Strain along [0001] under uniaxial stress as a control on the volume per atom of CdAs2O6 (P-31m)

Using LDA in CP2K, we look for the strain along [0001] under uniaxial stress that brings the volume per atom of CdAs2O6 (P-31m) to 11.029 Å³, allowing a tolerance of 0.008 Å³. It should be kept in mind that the calculations were restricted to 0, +0.75, +1.5 and +2.25 %.

The first run, at 0 %, gives 10.918 Å³. The current value is too low, and the physics offers a clear guide here: stretching a crystal usually gives it more volume. Following this, the search turns to +0.75 %, where the value is 10.973 Å³.

From a linear estimate based on the last two runs, the target should lie near +1.51 %. A run at the nearest available setting, +1.5 %, gives 11.028 Å³. With the result now inside the tolerance, the search ends. It required three runs in all.